The aim is to find, among 12 crystals that contain carbon, a crystal whose shear modulus is 23 GPa within 4 GPa. We calculate one candidate after another, using SevenNet-0 in SevenNet 0.13.0.

The following table summarises what earlier calculations tell us about the formation energy of each candidate.

```
candidate   structure  formation energy (eV/atom)
Si5Sn2C          Cmm2                        0.31
Zr2HfCN2         I4mm                       -1.50
TaW3C2       P6_3/mmc                        0.01
TiSiC2            R3m                       -0.24
Hf2TiCN2         P3m1                       -1.54
HfTa5C6          C2/m                       -0.72
TiCrC            P3m1                       -0.45
Nb2CN            Imm2                       -0.55
AlIn3C2O2        P3m1                       -0.28
Zr2CO            Imma                       -1.71
ZrAlC2           R-3m                       -0.16
Zr2Cr2SiC3       P3m1                       -0.38
```

Previous results for crystals that contain carbon point to a simple trend, in which those with a higher formation energy mostly have a lower shear modulus. The choice of candidates follows this trend.

Zr2HfCN2 goes first, with a shear modulus of 117 GPa.

That is too high, so next comes a crystal with a higher formation energy: TaW3C2, whose formation energy is 0.01 eV/atom. It gives 25 GPa.

So this is the crystal in question, and no further candidates need to be checked.